The minimum direct gap of crystals that contain arsenic and a search for a target value

I have 11 crystals that contain arsenic to choose from and want one with a minimum direct gap of 2.245 eV, within 0.080 eV. The minimum direct gap is calculated with PBE+D3(BJ) in CP2K, candidate by candidate. All structures come from an earlier relaxation with PBEsol.

The mean atomic mass of each candidate is already known and is listed below.

```
candidate   structure  mean atomic mass (u)
Al4Sb3As        P-43m                  68.5
In5As2P3        I-4m2                  81.7
Ca6AsPN2       P4/mmm                  37.4
Ga4SbAs2P       P-42m                  72.7
Zn2As2O7         C2/m                  35.7
Ga5As3P2          R3m                  63.5
GaAlAs2         F-43m                  61.6
Al3AsP2          Imm2                  36.3
In2AsP          P-4m2                  83.9
Al5As2P3          R3m                  37.8
Ga3In2As4P      I-4m2                  76.9
```

Earlier results on crystals that contain arsenic link a higher mean atomic mass to a smaller minimum direct gap in most cases, and I rely on that when picking candidates. I start with In5As2P3, whose minimum direct gap comes out as 0.226 eV. To bring the value up, I go to a crystal with a lower mean atomic mass: Zn2As2O7 (35.7 u). It gives 2.272 eV. This crystal meets the requirement, so no further candidates need to be checked.